### Searching among crystals of space group P-6m2 that contain oxygen for a given band gap

Calculations with PBE0@PBE, carried out in GPAW for one candidate after another, are used to find which of 8 crystals of space group P-6m2 that contain oxygen has a band gap of 2.727 eV within 0.060 eV. Geometries were taken from an earlier relaxation with PBEsol. As a guide, the known mean atomic mass of each candidate is collected in the table that follows.

| candidate | mean atomic mass (u) |
|---|---|
| MgZnO2 | 30.42 |
| GaTlBi2O6 | 78.81 |
| SrCaO2 | 39.92 |
| GaInBi2O6 | 69.85 |
| Y2GaInO6 | 45.83 |
| AlGaIn2O6 | 42.23 |
| Al2CO | 20.49 |
| AlGaBi2O6 | 61.07 |

Earlier results for crystals of space group P-6m2 that contain oxygen show that those with a higher mean atomic mass mostly have a smaller band gap. This trend guides the choice of candidates. Calculated first, MgZnO2 has a band gap of 3.764 eV. Being too high, the value points to a higher mean atomic mass. Accordingly, Y2GaInO6 (45.83 u) is calculated next, giving 4.644 eV. Contrary to the rule of thumb, Y2GaInO6 lies further from the target than the previous candidate. The mean atomic mass alone does not decide the outcome, and the search goes on. Being too high, the value points to a higher mean atomic mass. Accordingly, GaInBi2O6 (69.85 u) is calculated next, giving 3.032 eV. According to a straight line through the two most recent results, the target corresponds to a mean atomic mass of about 74.39 u. Of the crystals not yet calculated, GaTlBi2O6, with 78.81 u, lies nearest, and it gives 2.759 eV. The search ends here. For GaTlBi2O6 the value is 2.759 eV, close enough to 2.727 eV, and four runs were made in all.